**Searching crystals of three elements for a target formation energy**

Which of 15 crystals of three elements has a formation energy of -2.39 eV/atom, within 0.10 eV/atom? The formation energy is calculated with PBE+U in VASP 6.6.1, one candidate at a time.

Each candidate's mean atomic mass is known beforehand and is shown in the following table.

| candidate | mean atomic mass (u) |
|---|---|
| Fe2SeO6 (P321) | 31.85 |
| Gd4In5Co2 (P2/m) | 120.09 |
| Sr4Co6O13 (Fmm2) | 39.66 |
| Rb4CoO3 (P-1) | 56.10 |
| Eu3BePd8 (P6_3/mmc) | 109.69 |
| Mn2Cd3O7 (I4/mmm) | 46.59 |
| Ti2NiO5 (Cmcm) | 29.30 |
| GdIn4Co9 (I4/mcm) | 81.92 |
| EuAl8Fe4 (I4/mmm) | 45.48 |
| Rb2MnO2 (Pbcn) | 51.57 |
| MgNi4O6 (Cmcm) | 32.28 |
| EuIr2Pb2 (P4/nmm) | 190.16 |
| K2V5O13 (I4mm) | 27.04 |
| Eu3Ti2O7 (I4/mmm) | 55.30 |
| EuInF5 (P2_12_12_1) | 51.68 |

Since earlier results for crystals of three elements show a higher mean atomic mass mostly going with a higher formation energy, the mean atomic mass is used to guide the choice. Starting with GdIn4Co9, the calculation gives 0.07 eV/atom. The result is too high. Turning to a lower mean atomic mass, the next candidate is K2V5O13 (27.04 u), which gives -2.39 eV/atom. With this, the search has found the crystal it was looking for after two runs.